The 14 candidates are films with (100) faces that contain oxygen, and the aim is an electron affinity of 2.168 eV within 0.200 eV. Calculations use PBEsol in VASP, one candidate per run.

Earlier calculations give the following values of band gap for the candidates.

```
candidate        crystal structure                   film  band gap (eV)
ZrGeO4(100)                   Cmmm                  9.8 Å          0.625
LaCuSO(100)                 P4/nmm                  5.9 Å          0.890
LaNbSi2O8(100)               I-4m2                  6.9 Å          2.596
V2CuO6(100)                    P-1                 13.8 Å          0.450
La3Ga3S2O7(100)                  –  8 Å, S at the surface          1.751
TiO2(100)                   P2_1/c                  9.4 Å          2.319
MgPbO2(100)                 P4/nmm                  8.0 Å          1.764
HfSnO4(100)                   Cmmm                 10.2 Å          1.121
BaCO3(100)                    C2/m                  6.7 Å          3.901
Mg4ZnO5(100)                  C2/m                 17.2 Å          0.229
BiVO4(100)                  P4/nbm                 11.2 Å          1.696
Sr2TiSnO6(100)                I4/m                  5.6 Å          3.057
SiO2(100)                   Pna2_1                  5.1 Å          5.650
InHO2(100)                  Pmn2_1                  9.9 Å          1.656
```

Previous results for films with (100) faces that contain oxygen indicate that a larger band gap mostly comes with a smaller electron affinity. Candidates were chosen with this in mind.

The first candidate is V2CuO6(100), with an electron affinity of 6.310 eV. The value lies above the target. A larger band gap is therefore sought, and BaCO3(100), at 3.901 eV, gives 1.481 eV. Linear estimate: a band gap of about 3.410 eV. Nearest remaining candidate: Sr2TiSnO6(100), at 3.057 eV. Result: 2.443 eV. No crystal was found after three runs. A band gap between 3.057 eV and 3.901 eV is indicated by the results and by the rule that guided the search. No untried candidate lies in this interval. The nearest value obtained was 2.443 eV, for Sr2TiSnO6(100).